## Finding the shear strain between [110] and [001] that gives BeTe (zinc blende) a target band gap

For BeTe (zinc blende), we look for the shear strain between [110] and [001] that gives a band gap of 2.13 eV within 0.02 eV, using r2SCAN calculations in the unnamed code. The setup permits runs at 0, +2.25, +4.5 and +6.75 %. No intermediate or further settings enter the calculation.

Starting at 0 %, we find 2.38 eV. The first run uses the outermost setting and returns a value that is too high, so every remaining candidate lies on one side of it. The next run uses +2.25 % and gives 2.27 eV.

The last two runs define a line that meets the target at roughly +5.1 %. We take the nearest setting, +4.5 %, and get 2.13 eV. The result meets the target of 2.13 eV within the tolerance, so the search stops here.